Search over the biaxial strain in the (001) plane for a target band gap in KTaO3 (cubic perovskite)

For KTaO3 (cubic perovskite), the biaxial strain in the (001) plane required for a band gap of 2.64 eV within 0.01 eV is located by successive r2SCAN runs in VASP. Calculations are available only at the following settings: -3.6, -2.4, -1.2 and 0 %.

At 0 %, the initial calculation yields 2.58 eV.

With the first result, obtained at the end of the range, lying below the target, the remaining candidates all lie on one side. −2.4 % follows and yields 2.64 eV.

As this is within tolerance of the target value, no further runs are needed.